The aim was to find the strain along [1-100] under uniaxial stress at which the volume per atom of GaTlSeS (P-6m2) reached 26.135 Å³, within 0.020 Å³. This was answered with PBE+D3(BJ) calculations in VASP. Runs were possible only at the following settings: -2, -1, 0, +1 and +2 %.

A first run at 0 % gave 25.976 Å³.

The next setting, +2 %, was chosen on the side indicated by the fact that stretching a crystal usually gives it more volume, as the value so far was too low. It gave 26.205 Å³.

A linear estimate from the last two runs put the target at about +1.4 %. The run was made at +1 %, the nearest available, and gave 26.093 Å³.

The search ended without a match. The settings +1 % and +2 % are neighbours, and their results bracketed 26.135 Å³, yet both fell outside the tolerance. The nearest was +1 %, at 26.093 Å³. Linear interpolation between them placed the target at about +1.4 %.